# CoCu (P3m1): finding the right biaxial strain in the (0001) plane for a target in-plane stress

At which biaxial strain in the (0001) plane does the in-plane stress of CoCu (P3m1) come to 1.62 GPa, give or take 0.30 GPa? We answer this with MEAM runs in LAMMPS. The available settings are limited to -1, -0.5, +0.5 and +1 %, and the answer must be sought among these.

First run at -1 %: -3.28 GPa.

+0.5 % is the next setting to try, since the current value is too low and more stretching needs more tensile stress. It comes out at 1.48 GPa. That is within the tolerance, so the search stops here after two runs.